We look for the pressure that brings the volume per atom of SnTe (rock salt) to 29.18 Å³, within 0.20 Å³, using SevenNet-l3i5 calculations in SevenNet 0.13.0. We can compute the crystal only at 0, 1.5, 3 and 6 GPa.

The first run, at 0 GPa, gives 32.96 Å³.

The value so far is too high. Since pressure lowers the volume per atom, the next run moves to 1.5 GPa, which gives 31.81 Å³.

Drawing a straight line through the two latest points puts the target near 4.9 GPa. At 6 GPa, the nearest setting we can use, the value is 29.28 Å³.

The value falls inside the tolerance around the target, which ends the search after three runs.

For reference, the table gathers all of these runs in the order they happened.

| pressure (GPa) | volume per atom (Å³) |
|---|---|
| 0 | 32.96 |
| 1.5 | 31.81 |
| 6 | 29.28 |